Tuning the density of ZrHfN2F2 (P-4m2) by varying the strain along [110] under uniaxial stress

For ZrHfN2F2 (P-4m2), which strain along [110] under uniaxial stress gives a density of 8.034 g/cm³, to within 0.008 g/cm³? Calculations with PET-MAD-S 1.6, run in UPET, will tell us. Calculations can only be run at the following settings: 0, +1, +2 and +3 %.

At 0 %, the first calculation gives 8.134 g/cm³. The current value is too high, and stretching a crystal usually lowers its density. This points towards +1 %, where the result is 8.084 g/cm³. From a straight line through the two most recent points, the target lies near +2.0 %. At +2 %, the nearest available setting, the result is 8.033 g/cm³. As this falls within the tolerance, we stop the search, having made three runs in total.

The runs discussed so far are summarised below, in the order in which they were performed.

```
strain (%)  density (g/cm³)
0                     8.134
1                     8.084
2                     8.033
```